Share of Mg replaced by Cd as a handle on the lattice parameter a of MgCu2 (I4_1/amd)

The question here is which share of Mg replaced by Cd brings the lattice parameter a of MgCu2 (I4_1/amd) to 4.951 Å, with a tolerance of 0.002 Å. The runs were done with r2SCAN in GPAW. Runs are possible only at the following settings: 0, 25, 50, 75 and 100 %.

Our first run is at 25 %. It yields 4.947 Å. The value is below the target. Since one run gives no direction, we try 75 % next, which gives 4.962 Å. A straight line through the last two runs reaches the target at about 38 %. The nearest available setting is 50 %, which gives 4.952 Å. This is within the tolerance, so the search ends here.